To identify which of 13 crystals of space group R3 has a band gap of 3.38 eV, within 0.20 eV, candidates are calculated singly with r2SCAN+rVV10 in VASP. Structural relaxation preceded these calculations and was carried out with PBEsol. The mean atomic mass of each candidate is already known and is listed below.

```
candidate   mean atomic mass (u)
AlGaIn2S6                     52
MgCdSn2O6                     47
Al4NiAg3                      61
AlGaIn2Se6                    80
Mg2TiGeO6                     27
FeRuBi2O6                     67
ScGa3O6                       35
AlGa2InO6                     38
AlGaBi2O6                     61
Co6PdPtSi8                    55
AlGaIn2O6                     42
Al2GaInO6                     33
Hf2CdCuO6                     63
```

Among crystals of space group R3, those with a higher mean atomic mass have mostly had a smaller band gap in earlier results, and the search uses this as a guide.

1. The calculation for Al4NiAg3, chosen first, gives a band gap of 0.00 eV.
2. The result is too low. The next candidate, Mg2TiGeO6, has a lower mean atomic mass (27 u) and gives 3.73 eV.
3. From a straight line through the last two results, the target corresponds to a mean atomic mass of about 30 u. The nearest candidate left is Al2GaInO6, with 33 u. It gives 3.76 eV.
4. The result of Al2GaInO6 did not follow the working rule and moved away from the target. Other factors besides the mean atomic mass are involved, and further candidates are calculated. Since the value exceeds the target, a crystal with a higher mean atomic mass is chosen next. This is ScGa3O6, at 35 u, which gives 4.01 eV.
5. Against the rule of thumb, ScGa3O6 moved the result away from the target. The mean atomic mass is therefore not the only factor, and the search goes on. Since the value exceeds the target, a crystal with a higher mean atomic mass is chosen next. This is AlGaIn2O6, at 42 u, which gives 2.79 eV.
6. Linear estimation from the last two results places the target near a mean atomic mass of 39 u. The closest remaining candidate is AlGa2InO6, at 38 u, which gives 3.38 eV.

This matches the target within the tolerance, so this crystal is the one sought.